**Which of the crystals of two elements had the wanted minimum direct gap**

The goal was to find, among 11 crystals of two elements, a crystal with a minimum direct gap of 0.87 eV, give or take 0.09 eV. Candidates were calculated one by one with mBJ+SOC in VASP 6.6.1. The structures used here had first been relaxed with PBEsol. The table gives the mean atomic mass of each candidate, known in advance.

\begin{tabular}{lr}
\hline
candidate & mean atomic mass (u) \\
\hline
AlSb (zinc blende) & 74.4 \\
InSb (zinc blende) & 118.3 \\
SnS (zinc blende) & 75.4 \\
Li3As (P6\_3/mmc) & 23.9 \\
Ba3Si2 (P4\_32\_12) & 93.6 \\
PbSe (rock salt) & 143.1 \\
SnS (Pnma) & 75.4 \\
PbS (rock salt) & 119.6 \\
Li3P (P6\_3/mmc) & 12.9 \\
Ba3Ge2 (P4\_32\_12) & 111.5 \\
PbTe (rock salt) & 167.4 \\
\hline
\end{tabular}

Earlier results for crystals of two elements showed that those with a higher mean atomic mass mostly had a smaller minimum direct gap, and this guided the choice.

The search began with Li3P, which gave 2.84 eV. The value was too high, pointing to a higher mean atomic mass. The next candidate, Ba3Ge2 with 111.5 u, gave 0.81 eV. This crystal met the target, and the search ended there.